### Candidates for a target work function among films with (001) faces that contain indium

Sought: a crystal, out of 12 films with (001) faces that contain indium, whose work function is within 0.02 eV of 3.96 eV. Method: PBE. Program: VASP 6.6.1. One candidate per run.

Table: mean nearest-neighbour distance of the candidates, from earlier calculations.

| candidate | crystal structure | film | mean nearest-neighbour distance (Å) |
|---|---|---|---|
| Lu2In3N5(001) | Immm | 8.3 Å | 2.3036 |
| In5Bi2As3(001) | – | 14 Å, Bi at the surface | 2.8556 |
| InAs(001) | rock salt | 14.4 Å | 2.8330 |
| In(001) | fcc | 21.6 Å | 3.3576 |
| Al2InAg2(001) | – | 10 Å, In at the surface | 2.7783 |
| In2Sn(001) | – | 14 Å, Sn at the surface | 3.3343 |
| AlIn2(001) | – | 14 Å, Al at the surface | 3.1982 |
| Ti2In5(001) | – | 13 Å, Ti at the surface | 2.8998 |
| AlIn2As3(001) | – | 8 Å, In at the surface | 2.6519 |
| In2AuSn2(001) | C2/m | 19.1 Å | 2.9754 |
| In5As3N2(001) | – | 14 Å, N at the surface | 2.5402 |
| In2Ni3Bi2(001) | C2/m | 10.4 Å | 2.6012 |

Trend for films with (001) faces that contain indium from earlier results: larger mean nearest-neighbour distance, mostly smaller work function. The search follows this trend.

The search begins with In2Sn(001), for which the calculated work function is 4.04 eV.

The value is above the target. The next candidate, In(001), has a larger mean nearest-neighbour distance (3.3576 Å) and gives 3.95 eV.

This crystal satisfies the tolerance for the target value 3.96 eV, which ends the search after two runs.